Aim: find the biaxial strain in the (001) plane at which Ba2CaWO6 (Fm-3m) has a volume per atom of 15.06 Å³, within 0.04 Å³. The runs use PBEsol in SIESTA. The set-up allows -1.6, -0.8, 0, +0.8 and +1.6 % only, so any answer has to come from one of these.

A first calculation at 0 % comes out at 14.69 Å³. +0.8 % was chosen next because stretching a crystal usually gives it more volume and the last value was too low. It comes out at 14.87 Å³. By a linear estimate the target sits at about +1.64 %, so the next run is at the nearest available setting, +1.6 %. Result: 15.06 Å³. Inside the tolerance, so no further runs are needed. Three runs in all.